### Finding the right formation energy among crystals that contain bromine

The task: among 10 crystals that contain bromine, find one whose formation energy is -0.62 eV/atom, within 0.03 eV/atom. We run rVV10 in the unnamed plane-wave code for one crystal at a time. Earlier calculations give the volume per atom of each candidate. Here they are.

```json
[
  {"candidate": "ZrPtP2Br2", "structure": "Pm", "volume per atom (Å³)": 23.206},
  {"candidate": "SiSeBr2", "structure": "C2/m", "volume per atom (Å³)": 27.017},
  {"candidate": "OsBrN", "structure": "P-6m2", "volume per atom (Å³)": 15.359},
  {"candidate": "SiH22C16Br6N2F2", "structure": "P-1", "volume per atom (Å³)": 11.812},
  {"candidate": "MoBrN", "structure": "P-6m2", "volume per atom (Å³)": 15.590},
  {"candidate": "ZrPtSb2Br2", "structure": "Pm", "volume per atom (Å³)": 27.210},
  {"candidate": "ZrPtAs2Br2", "structure": "Pm", "volume per atom (Å³)": 23.960},
  {"candidate": "MgGe2Br6", "structure": "P-3m1", "volume per atom (Å³)": 29.010},
  {"candidate": "MoAsBr", "structure": "P-6m2", "volume per atom (Å³)": 20.974},
  {"candidate": "SnH22C16Br6N2F2", "structure": "P-1", "volume per atom (Å³)": 12.283}
]
```

To choose, we use what earlier results show for crystals that contain bromine. Those with a larger volume per atom mostly have a lower formation energy.

The first candidate is ZrPtAs2Br2. Its formation energy comes out as -0.74 eV/atom.

This is too low, so we go to a crystal with a smaller volume per atom. That is ZrPtP2Br2, with 23.206 Å³. Its result is -0.63 eV/atom.

This is the crystal we were looking for.